Searching crystals of three elements for a target Young's modulus

The aim is to find, among 11 crystals of three elements, a crystal whose Young's modulus is 78.7 GPa within 7.0 GPa. We use PET-OMAD-S in UPET and calculate one candidate at a time.

Here are the volumes per atom of the candidates, from calculations done before.

| candidate | volume per atom (Å³) |
|---|---|
| NaZnF3 (cubic perovskite) | 12.7 |
| AgTe2Se (I4/mmm) | 25.0 |
| Pt8Si3Ge (P4/mmm) | 15.6 |
| ZrSi3C4 (Amm2) | 11.8 |
| TiCu6W (Pmm2) | 12.4 |
| TiCu6Mo (Pmm2) | 12.4 |
| AlInTe2 (I4/mcm) | 28.9 |
| Cu2AuI3 (P3m1) | 28.3 |
| Nb4AsP3 (C2) | 16.0 |
| InNiBi (half-Heusler) | 21.3 |
| MgScAu2 (Heusler) | 18.0 |

Earlier work on crystals of three elements shows that their Young's moduli mostly fall as their volumes per atom grow, so the volume per atom of a candidate is a fair guide to its Young's modulus. The first candidate is ZrSi3C4, and its Young's modulus comes out as 216.3 GPa. Too high, so we pick a larger volume per atom. For AgTe2Se, with 25.0 Å³, we get 57.9 GPa. A straight line through the last two results puts the target at a volume per atom of about 23.3 Å³. Of the crystals left, InNiBi comes nearest, at 21.3 Å³, and gives 81.5 GPa. This crystal is the one we were looking for.